The aim was to find the biaxial strain in the (001) plane at which In2AsP (P-4m2) attained a density of 5.08 g/cm³ within 0.01 g/cm³. Calculations were performed with GFN1-xTB in tblite. Only the settings -1.2, 0, +1.2 and +2.4 % were available for the calculations.

The search began at +2.4 %, which gave 5.04 g/cm³. The next step followed from the fact that stretching a crystal usually lowers its density. Given that the value so far was too low, +1.2 % was evaluated and produced 5.07 g/cm³. The result was accordingly accepted as matching the target of 5.08 g/cm³, and the search was stopped.